**Search over pressure for a target density of CaMg2Sb2 (P-3m1)**

For CaMg2Sb2 (P-3m1), the question was at which pressure its density would equal 4.45 g/cm³, within 0.03 g/cm³. It was answered with PBEsol calculations run in Quantum ESPRESSO 7.5. Only 0, 2, 4, 6 and 8 GPa were available as settings for the runs.

The first run, at 4 GPa, gave 4.31 g/cm³. At this point the result was too low. It is known that pressure raises the density, so the search moved to 6 GPa. This gave 4.45 g/cm³. Since this lay within the tolerance, the search was complete.